A target maximum gap near the Fermi level among rhenium-doped crystals

One at a time, 8 rhenium-doped crystals are calculated with PBEsol in the unnamed plane-wave code until one has a maximum gap near the Fermi level of 2.047 eV, within 0.070 eV. Values of distance to the site's neighbours for the candidates come from earlier calculations and are given below.

```
candidate,crystal structure,defect,mean distance to neighbours (Å)
MgMn2O8,–,"Re-doped, sheet, cell of 33 atoms",1.73
ZrO2,P4_2/nmc,"Re-doped, cell of 48 atoms",1.99
LaYNb2O8,C2,"Re-doped, cell of 24 atoms",1.89
TaInO4,P2/c,"Re-doped, cell of 24 atoms",1.97
AlAs,zinc blende,"Re-doped, cell of 54 atoms",2.40
ZnTe,zinc blende,"Re-doped, cell of 32 atoms",2.57
SiO2,P4_2/mnm,"Re-doped, cell of 48 atoms",1.94
ZnS,P6_3mc,"Re-doped, cell of 32 atoms",2.28
```

Among rhenium-doped crystals, a larger distance to the site's neighbours has mostly gone with a smaller maximum gap near the Fermi level in earlier results. The search uses this as a guide, within rhenium-doped crystals.

Starting with Re-doped ZnS, the result is 1.158 eV. That is too low, so next comes a crystal with a smaller distance to the site's neighbours: Re-doped SiO2, at 1.94 Å. It gives 2.084 eV. Having found the crystal that meets the target, the search stops after two runs.